Calculations with HSE06@PBE in GPAW 26.7.0 are performed on one candidate at a time to find which of 8 crystals of space group Imm2 has a band gap of 2.20 eV, within 0.07 eV. The crystal structures had previously been relaxed with r2SCAN+D3(BJ).

Known values of the mean atomic mass for the candidates are collected in the following table.

```
candidate,mean atomic mass (u)
AgNO2,38.47
AlB3P4,22.91
Ag2Bi2SO3,89.22
GaB3N4,19.77
As4TeSeS4,63.45
Na2Bi2SO3,68.00
ZnCdSn2O4,59.90
AlB3As4,44.89
```

Earlier results for crystals of space group Imm2 show that those with a higher mean atomic mass mostly have a smaller band gap. This trend was used to guide the choice of candidates.

The first candidate is AgNO2, for which a band gap of 2.77 eV is obtained.

The value is too high, and As4TeSeS4, having a higher mean atomic mass of 63.45 u, is therefore examined. It gives 2.14 eV.

This crystal meets the target within the tolerance and is thus the one being looked for.